**Selecting from crystals of space group I-4m2 that contain germanium a crystal with a chosen band gap**

We now seek, among 13 crystals of space group I-4m2 that contain germanium, a crystal with a band gap of 0.464 eV, allowing 0.100 eV. The band gap is obtained with PBE in Quantum ESPRESSO for one candidate after another. All crystal structures were first relaxed with a different method, namely PBEsol, and then used in these calculations.

For every candidate the mean atomic mass is already known, and the table below lists it.

```
candidate    mean atomic mass (u)
Si4Ge5Sn                    59.42
Si3GeSn2                    65.72
Ni3Pt3Si2Ge                 98.90
HfGeO4                      52.52
Si3Ge5Sn2                   68.48
ZrGeO4                      37.98
SiGeO4                      27.45
ZrHfSiGeO8                  41.54
GeBiSbSe4                  102.75
Mo3Ge5Sn2                   88.84
HfTiSiGeO8                  37.92
ZrTi2WGe4                   82.66
Si4Ge5Pb                    68.27
```

In earlier results for crystals of space group I-4m2 that contain germanium, the crystals whose mean atomic mass is higher mostly have a band gap that is smaller. This trend guides the choice.

1. Starting with HfGeO4, we find a band gap of 3.091 eV.
2. This is too high, so the next candidate should have a higher mean atomic mass: Mo3Ge5Sn2, with a mean atomic mass of 88.84 u. It gives 0.000 eV.
3. A straight line through the last two points meets the target at a mean atomic mass of about 83.39 u. The nearest candidate left, ZrTi2WGe4 with 82.66 u, gives 0.000 eV.
4. Too low. Following the rule of thumb, we choose Si3Ge5Sn2, whose mean atomic mass of 68.48 u is lower, and find 0.000 eV.
5. The result lies below the target. We therefore turn to a crystal with a lower mean atomic mass, namely Si4Ge5Sn (59.42 u), and obtain 0.236 eV.

At this point the search ends without a match. The results so far, together with the rule that guided the search, indicate that the crystal we want should have a mean atomic mass between 52.52 u and 59.42 u. None of the untried candidates falls in that range. The closest result came from Si4Ge5Sn, at 0.236 eV.